## Search over biaxial strain in the (001) plane for a target mean nearest-neighbour distance in ZrCS (C2/m)

We have been determining, by calculation with PET-OMat-S in UPET 0.3.1, which biaxial strain in the (001) plane gives ZrCS (C2/m) a mean nearest-neighbour distance of 1.9070 Å to within 0.0010 Å. The set of settings we were able to run comprises -2, -1, 0, +1 and +2 % and nothing else.

The first run, at +2 %, gave 1.9261 Å.

The value obtained so far was too high, and since stretching a crystal usually moves its atoms apart, the search moved to +1 %, which gave 1.9222 Å.

Following a straight line through the previous two results, we expected to meet the target at about -2.9 %. The closest available setting, -2 %, gave 1.9067 Å.

That is close enough to the target of 1.9070 Å, and no further runs were needed.

All of the runs described above appear in the next table, listed in the sequence in which they were made.

| strain (%) | mean nearest-neighbour distance (Å) |
|---|---|
| 2 | 1.9261 |
| 1 | 1.9222 |
| -2 | 1.9067 |